Finding the share of Cd replaced by Mg that gives ZnCdO2 (P-4m2) a target density

Using PBE in the unnamed plane-wave code, we looked for the share of Cd replaced by Mg at which the density of ZnCdO2 (P-4m2) equals 4.114 g/cm³ to within 0.100 g/cm³. Runs are only possible at the following settings: 0, 33.3, 66.7 and 100 %.

The first run, at 0 %, gives 6.036 g/cm³. The first run used the setting at the very end of the range, and its result came out too high. That leaves only the settings on one side of it, so the next run used 66.7 %, which gave 4.851 g/cm³. Since the last run approached the target without reaching it, we move on to 100 % and obtain 4.125 g/cm³. This meets the tolerance, and the search is finished.